# Picking a crystal by its surface energy among films with (10-11) faces that contain silver

So we have 10 films with (10-11) faces that contain silver to pick from. Target surface energy: 0.66 J/m², tolerance 0.01 J/m². Calculations are EAM in LAMMPS, one crystal at a time.

We already know the mean nearest-neighbour distance of each candidate from earlier calculations. Here they are.

```
candidate      crystal structure    film  mean nearest-neighbour distance (Å)
Ag3Au2(10-11)               R-3m   9.9 Å                               2.7750
AlAg4(10-11)                R-3m   7.5 Å                               2.7862
AgAu4(10-11)                R-3m   7.4 Å                               2.7456
Al4Ag(10-11)                R-3m   5.0 Å                               2.6993
Ag(10-11)                   R-3m   9.8 Å                               2.8599
AgAu(10-11)                 R-3m  10.1 Å                               2.7895
AlAg(10-11)                 R-3m   7.7 Å                               2.7901
Ag2Pd7(10-11)              P-31m  10.6 Å                               2.7009
Ag6Au7(10-11)               R-3m   9.3 Å                               2.7346
Ag2Au(10-11)           CdI2 type  12.0 Å                               2.8192
```

Here is a useful trend. Among films with (10-11) faces that contain silver, when the mean nearest-neighbour distance is larger, the surface energy is mostly lower. Earlier results show this. We follow it.

1. The first run is Al4Ag(10-11), and it gives 1.07 J/m².
2. That's above the target. We go for a larger mean nearest-neighbour distance: AgAu(10-11), with 2.7895 Å. Result: 1.05 J/m².
3. Above target. Next is Ag(10-11), whose mean nearest-neighbour distance is larger, at 2.8599 Å. We get 0.65 J/m².

That is within the tolerance of the target. So we have found it, after three runs.